The aim is to find the pressure at which Sc4AlN5 (I4/mmm) has a mean nearest-neighbour distance of 2.129 Å within 0.001 Å, using PBEsol calculations in VASP. Runs are available only at 0, 2.5, 5, 7.5 and 10 GPa.

The first run, at 7.5 GPa, gives 2.116 Å.

The result so far is too low. Since pressure usually brings the atoms closer together, the next run uses 5 GPa, which gives 2.122 Å.

A linear estimate from the last two runs puts the target near 2.1 GPa. The closest setting available is 2.5 GPa, and it yields 2.129 Å.

The search is complete after three runs, since this value is within the tolerance.

The complete set of runs, in the order they were made, appears in the table below.

| pressure (GPa) | mean nearest-neighbour distance (Å) |
|---|---|
| 7.5 | 2.116 |
| 5 | 2.122 |
| 2.5 | 2.129 |